We want the biaxial strain in the (10-10) plane at which AlBAsN (R3m) has a minimum optical phonon frequency of 148.15 cm⁻¹, to within 0.50 cm⁻¹. The runs below use PBEsol in VASP. For this question, the choice is limited to -2.25, -1.5, -0.75 and 0 %, since those are the only settings at which runs are possible.

At 0 %, the result is 150.92 cm⁻¹. Starting from an extreme setting, the first result was too high. Settings on that side are exhausted by definition, so we move inward to −0.75 %. The result there is 148.03 cm⁻¹.

That meets the target within the tolerance, which ends the search after two runs. By interpolation between the runs, the value would hit 148.15 cm⁻¹ exactly at roughly −0.719 %.